For CF4 (C2/c), which pressure brings the lattice parameter a to 7.91 Å, give or take 0.01 Å? We find out by running r2SCAN+D4 in the unnamed plane-wave code. Keep in mind that the runs are limited to 0, 1, 2, 3 and 4 GPa.

Our first calculation is at 0 GPa, and it gives 8.33 Å.

We are too high at the moment. Recall that pressure usually shortens the lattice parameters. Following that, we try 1 GPa next, which gives 8.13 Å.

A straight line through the last two runs reaches the target at about 2.1 GPa. The nearest available setting is 2 GPa, and it gives 8.02 Å.

Drawing a straight line through the last two results, we expect the target at about 3.0 GPa. At 3 GPa, the nearest setting we can use, the result is 7.93 Å.

The direction was right, but we are not there yet. At 4 GPa, further on, we get 7.87 Å.

Neither 3 GPa nor 4 GPa gives a result within the tolerance, although the target of 7.91 Å lies between them. Of the two, 3 GPa comes closest with 7.93 Å. Drawing a straight line between the two results, we would reach the target at about 3.3 GPa.